For Te (Pm-3m), the aim was to find the share of Te replaced by Se at which the mean nearest-neighbour distance reaches 2.921 Å, to within 0.020 Å. The calculations were made with PBEsol in VASP 6.6.1. Please keep in mind that the runs are restricted to 0, 25, 62.5, 75 and 100 %.

A first run at 25 % gave a value of 3.066 Å.

This value is too high. As one run does not show which way to go, I tried 62.5 % next, which gave 2.930 Å.

As this is within the tolerance, no further runs were needed. The search took two runs in total.